At which biaxial strain in the (0001) plane does the mean nearest-neighbour distance of Al3AsP2 (P3m1) come to 2.365 Å, to within 0.001 Å? This is answered here by revPBE+D3(BJ) calculations using CP2K. Calculations are available only at the settings 0, +0.8, +1.6 and +2.4 %.

Starting at 0 %, the calculation yields 2.354 Å. Because stretching a crystal usually moves its atoms apart, a value that is too low indicates on which side the search should continue. Accordingly, +1.6 % is tried next, and 2.364 Å is obtained. The result agrees with the target, 2.365 Å, to within the tolerance. The search is therefore stopped.